## Crystals of space group R3m: looking for a suitable minimum direct gap

Here is the search for a minimum direct gap of 0.62 eV, within 0.06 eV, among 11 crystals of space group R3m. The minimum direct gap was calculated for one candidate at a time, with PBE in CP2K 2026.2. Here are the candidates with their mean atomic mass, which we already know:

| candidate | mean atomic mass (u) |
|---|---|
| GaCuS2 | 49.3 |
| CaMg2HgO4 | 44.2 |
| Cs2GaTlI3F3 | 97.8 |
| Zn2Cd2HgS5 | 71.6 |
| Al4Ga3As3P4 | 47.6 |
| ZnCdSe2 | 83.9 |
| ScGaO3 | 32.5 |
| Sc2CS | 33.5 |
| Al5AsP4 | 33.4 |
| CaMg2HgS4 | 52.2 |
| CaMg2HgSe4 | 75.6 |

For crystals of space group R3m, previous results suggest that where the mean atomic mass is higher, the minimum direct gap is mostly smaller. I let that guide the search.

First up was CaMg2HgSe4, at 1.01 eV.

Too high, so I moved to a crystal with a higher mean atomic mass, namely ZnCdSe2 (83.9 u), which gave 0.56 eV.

This crystal fits the target, so no further candidates needed checking.